Dependence of the volume per atom of Mg2CdCu3Sb4 (P-42m) on pressure

For Mg2CdCu3Sb4 (P-42m), the pressure was sought at which the volume per atom equalled 22.691 Å³ to within 0.100 Å³. The volume per atom was calculated with PBEsol using VASP. The calculations were restricted to 0, 2, 4, 6 and 8 GPa, and no other settings were available.

The first run, at 2 GPa, gave 23.280 Å³.

The current value was too high, and because pressure lowers the volume per atom, the search turned to the side this implied. At 6 GPa the result was 22.085 Å³.

A straight line through the last two results reached the target at about 4.0 GPa. The nearest available setting was 4 GPa, which gave 22.638 Å³.

The value was within the tolerance, so the search concluded after three runs.